### Worked problem: a target band gap among crystals that contain silver

Problem: which of 11 crystals that contain silver has a band gap of 1.73 eV, within 0.07 eV? The band gap is calculated with vdW-DF3-opt2 in Quantum ESPRESSO, one candidate at a time.

Known in advance is the mean atomic mass of every candidate:

| candidate | structure | mean atomic mass (u) |
|---|---|---|
| BeAg2GeS4 | I-42m | 53.20 |
| GaAgSe2 | P-4m2 | 83.88 |
| InAgO2 | P6_3/mmc | 63.67 |
| GaCd2AgSe2S2 | Fmm2 | 78.06 |
| Mg2GaAgS4 | I-42m | 44.31 |
| AgNbO3 | P4mm | 49.75 |
| GaCd2AgSe4 | I-42m | 89.79 |
| InAg3 | Cu3Au type | 109.61 |
| BeAg2SnS4 | I-42m | 58.96 |
| AgAu2Sn | P4/mmm | 155.13 |
| AlAgHg2Se4 | I-42m | 106.49 |

Since earlier results for crystals that contain silver mostly pair a higher mean atomic mass with a smaller band gap, this trend directs the search.

For GaAgSe2, the first candidate, the calculation gives 0.00 eV. Below the target: a lower mean atomic mass is needed, and Mg2GaAgS4, at 44.31 u, gives 1.99 eV. By a linear estimate from the last two results, the target lies at a mean atomic mass near 49.48 u. Closest among the rest is AgNbO3, at 49.75 u, which gives 1.45 eV. Result: no crystal found. From the results so far and the rule that guided the search, the wanted crystal should have a mean atomic mass between 44.31 u and 49.75 u, yet none of the untried candidates falls in that range. The closest result was that of Mg2GaAgS4, with 1.99 eV.